Adjusting the strain along [100] under uniaxial stress to reach a wanted band gap in MgSiN2 (Pna2_1)

Problem: at which strain along [100] under uniaxial stress does the band gap of MgSiN2 (Pna2_1) reach 4.090 eV, within 0.010 eV? We answer this with calculations using PBE in VASP 6.6.1. Only the settings -2, -1, 0, +1 and +2 % are available for the calculations.

We begin at 0 %. The result is 3.993 eV. That is too low. A single point does not show the trend. A run at -2 % gives 4.091 eV. The value matches the target within the tolerance. The search is complete after two runs. If we interpolate between the runs, the exact value 4.090 eV lies at roughly -1.98 %.